Finding a crystal with a chosen maximum gap near the Fermi level among point defects in crystals that contain germanium

The question is which of 10 point defects in crystals that contain germanium has a maximum gap near the Fermi level of 2.092 eV, within 0.070 eV. The maximum gap near the Fermi level is calculated for one candidate at a time with r2SCAN+rVV10 in the unnamed plane-wave code. Earlier calculations provide the distance to the site's neighbours for all candidates. The table gives them.

| candidate | crystal structure | defect | mean distance to neighbours (Å) |
|---|---|---|---|
| GeBi2Te4 | R-3m | Hg-doped, cell of 28 atoms | 3.339 |
| Mg2GeO4 | spinel | Cd-doped, cell of 56 atoms | 2.221 |
| GeSb4Te6S | P-3m1 | Bi-doped, cell of 36 atoms | 3.133 |
| In2Ge2O7 | Fd-3m | Si-doped, cell of 44 atoms | 1.795 |
| Al6Ge5 | R-3c | Si-doped, cell of 66 atoms | 2.568 |
| Ge3I5Br | P3m1 | 16.7% In | 3.093 |
| Ge7SnSe8 | Cm | Cl-doped, cell of 32 atoms | 2.857 |
| Ge4TeSeS2 | Pm | Bi-doped, cell of 32 atoms | 2.790 |
| Si2Ge | P3m1 | B-doped, cell of 54 atoms | 2.087 |
| GeSb2Te4 | R3m | In-doped, cell of 28 atoms | 3.036 |

The choice of candidate follows a rule for point defects in crystals that contain germanium. In earlier results, a larger distance to the site's neighbours mostly came with a smaller maximum gap near the Fermi level. The calculation for Hg-doped GeBi2Te4 comes first. Its maximum gap near the Fermi level is 0.917 eV. The result falls short. Next comes Bi-doped Ge4TeSeS2, with a smaller distance to the site's neighbours of 2.790 Å. The calculation gives 0.348 eV. The calculation for Bi-doped Ge4TeSeS2 did not bring the target closer. Clearly the distance to the site's neighbours does not decide alone. The search continues. A result that is too low calls for a smaller distance to the site's neighbours. The candidate Si-doped In2Ge2O7 has 1.795 Å. It yields 2.095 eV. The crystal matches the target within the tolerance. No further candidates are needed.